Among 11 crystals of space group F-43m, one with an elastic constant C12 within 4.00 GPa of 213.75 GPa is sought. Calculations with LDA in GPAW 26.7.0 are run for one candidate at a time.

For each candidate, the formation energy is already known from earlier calculations:

```
candidate  formation energy (eV/atom)
TaRuW2                          −0.03
Fe2CoGe                         −0.20
TaRuWMo                         −0.08
TaNbW2                          −0.08
TaW2Mo                          −0.12
LiAgPtSn                        −0.45
TaNbRuW                         −0.11
LiMgRhSn                        −0.57
TiTaRuW                         −0.14
TaMnAlIr                        −0.58
MgCuPdSn                        −0.41
```

Among crystals of space group F-43m, a higher formation energy has mostly gone with a higher elastic constant C12 in earlier results, and the search uses this as a guide.

1. The first candidate is TaNbRuW, and its elastic constant C12 comes out as 171.93 GPa.
2. That is too low, so a crystal with a higher formation energy comes next: TaRuW2, with −0.03 eV/atom. It gives 224.68 GPa.
3. Too high. The search turns to TaRuWMo, whose formation energy of −0.08 eV/atom is lower, and finds 214.86 GPa.

This crystal is the one that was looked for, found after three runs.